# Searching among crystals of space group P3m1 that contain molybdenum for a chosen volume per atom

Which of 12 crystals of space group P3m1 that contain molybdenum has a volume per atom of 16.790 Å³, within 0.200 Å³? Calculations with PBE in VASP 6.6.1 are run for one candidate at a time. The table below lists the candidates together with their mean atomic mass, which is already known.

| candidate | mean atomic mass (u) |
|---|---|
| Nb5MoC3N3 | 53 |
| TaWMoN3 | 84 |
| Ti3Mo3CN5 | 43 |
| Nb3W2Mo | 124 |
| CoPt2Mo3Si3 | 91 |
| Nb2Mo2CN3 | 54 |
| WMoSiC | 80 |
| Hf3Mo3CN5 | 75 |
| Co3Ru3WMo | 95 |
| Zr3Mo3CN5 | 54 |
| TiMoC | 52 |
| Ta4WMoC6 | 90 |

Among crystals of space group P3m1 that contain molybdenum, the mean atomic mass and the volume per atom mostly rise together, according to earlier results. The search uses this relation.

The calculation begins with Hf3Mo3CN5 and yields 11.049 Å³.

Too low a value calls for a higher mean atomic mass. The candidate Nb3W2Mo, with 124 u, is calculated next and gives 16.895 Å³.

It meets the target of 16.790 Å³ within the tolerance. The search ends after two runs.